### On the pressure required for a given volume per atom of V2RuMo (Heusler)

At what pressure does the volume per atom of V2RuMo (Heusler) reach 13.321 Å³, to within 0.010 Å³? This question is addressed here by calculations with WC in GPAW. The set of settings at which calculations were possible is limited to 0, 1.5, 3, 4.5 and 6 GPa.

The search begins at 4.5 GPa, where the value obtained is 13.392 Å³.
At this stage the result is too high. It is known that pressure lowers the volume per atom, and the search therefore moves to 6 GPa. This setting gives 13.320 Å³.
The target is thus reached within the tolerance, and the search ends here.
An interpolation between the runs places the exact value of 13.321 Å³ at approximately 5.98 GPa.